Here we search for the biaxial strain in the (001) plane that gives Al2GaAs3 (I-4m2) a minimum direct gap of 1.489 eV, to within 0.020 eV. The calculations are done with HSE06@PBE, using GPAW. The atomic positions and cell shapes come from an earlier relaxation with PBE. The settings available to us are limited to -2, -1, 0, +1 and +2 %, so the search has to stay within these values.

The search starts at -2 %, where the result is 1.955 eV. A value that is too high at an extreme setting narrows the search a good deal: only the settings on one side are left. Following this, we move on to -1 %. The calculation gives 1.895 eV. The last step went the right way but not far enough, so the next run is at 0 %, further on. It gives 1.806 eV. That step helped, but the target is still ahead. We continue in the same direction to +1 %, which gives 1.641 eV. The last two runs define a straight line, and that line reaches the target near +1.9 %. The closest setting on offer is +2 %. It gives 1.478 eV. This is close enough to the target of 1.489 eV, so the search ends after five runs.